## TiWO5 (Amm2): finding the biaxial strain in the (001) plane that gives the wanted strain normal to the plane

Here we look for a biaxial strain in the (001) plane that brings the strain normal to the plane of TiWO5 (Amm2) to 1.377 %. The tolerance is 0.200 %. The runs use PBE in VASP 6.6.1. Keep the available settings in mind. They are -2.4, -1.2, +1.2 and +2.4 %, and nothing in between.

The first try is at -1.2 %, and it gives 0.908 %. The last value was too low. Since a crystal that is stretched in a plane usually gets thinner across it, the right move is toward -2.4 %. The result there is 2.140 %. Neither -2.4 % nor -1.2 % gives a result within the tolerance. These two settings sit next to each other, and 1.377 % lies between what they give. So there is no setting left to try. The nearest result comes from -1.2 %: 0.908 %. Joining the two results with a straight line gives about -1.7 % for the target.